A target elastic constant C11 among crystals that contain lutetium

Let's find which of 11 crystals that contain lutetium reaches an elastic constant C11 of 205.34 GPa, within 8.00 GPa. The elastic constant C11 of each candidate comes from PBE in VASP 6.6.1, one at a time.

Each candidate's formation energy is already known from earlier calculations, and the table shows them.

```
candidate           formation energy (eV/atom)
LuYO3 (R3c)                             -3.617
NaLuO2 (I4_1/amd)                       -2.882
La2LuYO6 (P3m1)                         -3.461
LuYO3 (P-3m1)                           -3.577
Lu2GaInO6 (P-6m2)                       -2.675
LuZnAlPd (F-43m)                        -0.622
LuTlTe2 (R-3m)                          -1.004
LuSe (rock salt)                        -1.577
LuY2Ni3Sb3 (P3m1)                       -0.903
Lu3CuTe2S3 (P-62m)                      -1.069
Lu2ZnS4 (spinel)                        -1.681
```

Earlier results for crystals that contain lutetium show that those with a higher formation energy mostly have a lower elastic constant C11. That gives us a way to choose the next candidate.

First we calculate Lu3CuTe2S3. The result is 57.36 GPa.

Too low. We go to a lower formation energy and take La2LuYO6, whose formation energy is -3.461 eV/atom. That gives 205.54 GPa.

This result falls within the tolerance, which makes this crystal the one being looked for.